At which biaxial strain in the (0001) plane does the density of HfSiC2 (P3m1) reach 7.29 g/cm³, within 0.01 g/cm³? Answered by SevenNet-l3i5+D3(BJ) calculations in SevenNet. Runs are possible only at -1.6, -0.8, 0, +0.8 and +1.6 %.

Beginning at 0 %: 7.20 g/cm³. Stretching a crystal usually lowers its density. With the value too low, this points to -1.6 %, which gives 7.29 g/cm³. The target of 7.29 g/cm³ is met within tolerance, so the search stops here.